At which share of In replaced by Al does the density of InSe (P6_3/mmc) come to 4.218 g/cm³, within 0.090 g/cm³? Calculations with HSE06+D3 in VASP answer this. Runs can only be set up at the following settings: 0, 62.5, 75 and 100 %.

At 75 %, the first run gives 4.011 g/cm³. With the result below the target and only one run done, the direction is unclear. A run at 0 % gives 5.313 g/cm³. From a linear estimate based on the last two runs, the target lies near 63 %. The closest setting we can use is 62.5 %, giving 4.263 g/cm³. This result lies within the tolerance, and the search ends here.